Goal: a maximum zone-centre phonon frequency without LO shift of 261.1 cm⁻¹, within 10.0 cm⁻¹. Candidates: 9 crystals that contain tin. Method: PET-OMAD-S in UPET, one candidate per run. We already have the mean atomic mass for all candidates. They are listed here.

| candidate | mean atomic mass (u) |
|---|---|
| LuAlSn (Imma) | 106.9 |
| Si5Ge3Sn2 (R3m) | 59.6 |
| Ga4GeSn3 (I-42m) | 88.5 |
| Si2GeSn (Pmm2) | 61.9 |
| SrSnBi2 (I4/mmm) | 156.1 |
| GeSnS2 (P4/mmm) | 63.9 |
| HgSnTeSe (R3m) | 131.5 |
| Si2GeSnC2 (Cm) | 45.3 |
| MoSnSe4 (I-4) | 88.4 |

We use a trend from earlier results. In crystals that contain tin, the maximum zone-centre phonon frequency without LO shift is mostly lower when the mean atomic mass is higher. The search begins with GeSnS2, which gives 163.9 cm⁻¹. The result is below the target. Next: a crystal with a lower mean atomic mass, namely Si2GeSnC2 (45.3 u). Result: 769.7 cm⁻¹. From a straight line through the two most recent points, a mean atomic mass of about 60.9 u is expected to meet the target. Among those left, Si2GeSn (61.9 u) is nearest, and its result is 448.1 cm⁻¹. The search ends here without a match. The results so far and the search rule place the wanted mean atomic mass between 61.9 u and 63.9 u. No untried candidate falls in that range. The closest result is that of GeSnS2, at 163.9 cm⁻¹.